## Finding the pressure at which Ti6TaVC4 (Cm) reaches a set lattice parameter a

Which pressure brings the lattice parameter a of Ti6TaVC4 (Cm) to 10.415 Å, within 0.010 Å? Calculations with SevenNet-0, done in SevenNet 0.13.0, settle this. Runs are possible only at 0, 3, 6 and 9 GPa.

Run 1 is at 6 GPa. It gives 10.348 Å.

The value so far is too low. Since pressure usually shortens the lattice parameters, the next setting is 0 GPa. It gives 10.488 Å.

From the last two runs, a straight line puts the target at about 3.1 GPa. At 3 GPa, the closest setting, the run gives 10.414 Å.

The result is close enough to the target. No further run is needed.